**Finding the biaxial strain in the (001) plane that gives SnF4 (I4/mmm) a chosen density**

The task is to find the biaxial strain in the (001) plane at which the density of SnF4 (I4/mmm) reaches 5.13 g/cm³, within 0.02 g/cm³. Calculations with r2SCAN+D3(BJ) in VASP 6.6.1 answer it. Settings are fixed in advance. They are -1.6, -0.8, 0, +0.8 and +1.6 %, and runs are possible at these only.

The search starts at 0 %. The result is 5.06 g/cm³.

So far the result is too low. Since stretching a crystal usually lowers its density, the search moves to −0.8 %. That run gives 5.14 g/cm³.

This lies within the tolerance. The search took two runs.

Interpolation between the runs puts exactly 5.13 g/cm³ at about −0.700 %.